At which pressure does the c-axis product of resistivity and mean free path of MoP (WC type) reach 8.909 ×10⁻¹⁶ Ω m², within 0.020 ×10⁻¹⁶ Ω m²? This is answered here by calculations with PBEsol in the unnamed plane-wave code. The data set covers the settings 0, 4, 8 and 16 GPa and no others.

A first calculation at 0 GPa yields 9.007 ×10⁻¹⁶ Ω m². The search began at one boundary of the settings, where the value proved too high. Moving to the only side left, it tries 8 GPa and finds 8.803 ×10⁻¹⁶ Ω m². Drawing a straight line through the last two points gives about 3.8 GPa for the target. The nearest setting we can use is 4 GPa. It gives 8.901 ×10⁻¹⁶ Ω m². The value is within the tolerance, which completes the search after three runs.